This protocol describes a search for the share of Ge replaced by Si at which the mean nearest-neighbour distance of Ge (diamond) equals 2.4646 Å within 0.0050 Å. All runs use PET-MAD-S 1.6 in UPET 0.3.1. In this protocol, the allowed settings are fixed to 0, 37.5, 50, 87.5 and 100 %. Intermediate settings cannot be run.

At 87.5 %, the first calculation gives 2.3642 Å. This is too low, and one point alone does not tell us which way to move. The second run, at 100 %, gives 2.3577 Å. The last step took us further from the target. Going to the other side, at 50 %, gives 2.4048 Å. Since the last step moved toward the target but fell short, we continue in the same direction to 37.5 %, which yields 2.4126 Å. The direction was right, but the step was too short. The next run is at 0 %, further on. It gives 2.4631 Å. With this, the target of 2.4646 Å is met within the tolerance, and the search stops.